For WMoSe4 (P-6m2), the task is to locate the biaxial strain in the (0001) plane that gives a density of 8.15 g/cm³, with a tolerance of 0.01 g/cm³. The runs are done with PBE+D3(BJ) in GPAW 26.7.0. The calculations can only be run at the following settings: 0, +0.5, +1 and +1.5 %.

At 0 %, the starting point, the result is 8.35 g/cm³. As stretching a crystal usually lowers its density, and the present value is too high, the search moves towards +1 %. With this setting we obtain 8.22 g/cm³. A straight line through the last two runs reaches the target at about +1.54 %. The nearest setting available is +1.5 %, which gives 8.15 g/cm³. This agrees with the target within the tolerance, which concludes the search.